## Search over number of layers for a target band gap of WS2 (R3m)

It is to be determined at which number of layers the band gap of WS2 (R3m) is 1.48 eV, with a tolerance of 0.04 eV. r2SCAN+D3(BJ)-ATM calculations in the unnamed code are used for this. The choice of setting is confined to 1, 2, 3 and 5 layers, as runs cannot be performed anywhere else.

A first run was made at 5 layers, giving 1.20 eV. The first run used an extreme setting and gave too low a value. The search can therefore proceed in one direction only, and 3 layers is selected next. The result is 1.34 eV.

The direction of the last step was correct, but it did not go far enough. At 1 layer, further on, 1.96 eV was obtained. As the target is enclosed by the runs at 1 layer and 3 layers, the setting 2 layers between them was chosen. It gave 1.50 eV. This agrees with the target of 1.48 eV within the tolerance. The search is therefore completed, after four runs.